The Young's modulus of crystals that contain lead and the search for a target value

This section describes a search among 16 crystals that contain lead for a Young's modulus of 165.16 GPa, allowing 8.00 GPa. Candidates are calculated one at a time with SevenNet-l3i5 in SevenNet. The following table gives the volume per atom for each candidate. All values come from earlier calculations.

```
candidate          structure  volume per atom (Å³)
Si5SnPbC5               P3m1                 13.74
Ir6GePb                P-6m2                 15.64
YTaPb2S6                C2/m                 24.74
Si5Sn2Pb                  Pm                 27.15
SiGePb2O8               Cmm2                 11.61
HfSi2PbO8               Pmmm                 11.00
LaAl2Pb2               P-3m1                 28.88
ZnPbPF                P4/nmm                 18.17
ZnRePb2O6              Fm-3m                 13.14
Sr2TiPbO6             P4/mmm                 13.94
SrHf2PbO6              Fm-3m                 14.29
SrSn2PbO6             Pmn2_1                 13.91
Li4Cd2SnPb              R-3m                 19.59
Ba2PbBiO6               C2/m                 16.87
LiPbBr3     cubic perovskite                 41.87
Pd4GePb                P-6m2                 16.95
```

For crystals that contain lead, earlier results indicate that the Young's modulus is mostly lower where the volume per atom is larger. The choice of candidates follows this trend.

The first candidate is ZnRePb2O6. Its Young's modulus is 98.70 GPa. Too low. Following the rule of thumb, we move to a smaller volume per atom and calculate HfSi2PbO8 (11.00 Å³), which gives 207.98 GPa. A straight line through the last two results puts the target at a volume per atom of about 11.84 Å³. Of the candidates left, SiGePb2O8 comes nearest, at 11.61 Å³, and it gives 163.53 GPa. With this value inside the tolerance, the search is complete after three runs, and this crystal is the one sought.